**On the band gap of crystals of space group P-6m2 that contain fluorine and the search for a target value**

The aim is to find, among 9 crystals of space group P-6m2 that contain fluorine, a crystal whose band gap equals 1.9 eV to within 0.2 eV. Candidates are evaluated successively by PBE calculations with VASP.

Earlier calculations provide the formation energy for every candidate, as summarised in the following table.

| candidate | formation energy (eV/atom) |
|---|---|
| HfGaN2F | -1.16 |
| Cs3Br2F | -2.05 |
| HfInN2F | -0.83 |
| ScHfN2F | -1.60 |
| Tl3BrF2 | -1.40 |
| CsRbMg2F6 | -3.21 |
| Hg2AsF | -0.50 |
| Cd2AsF | -0.82 |
| HfAlN2F | -1.57 |

Among crystals of space group P-6m2 that contain fluorine, previous calculations indicate that a higher formation energy generally accompanies a smaller band gap, and the selection is made accordingly.

1. The search starts with Cd2AsF, which gives 0.0 eV.
2. With the result too low, HfAlN2F is selected for its lower formation energy (-1.57 eV/atom). Its calculated value is 1.9 eV.

This crystal is therefore the one sought, and the search ends after two runs.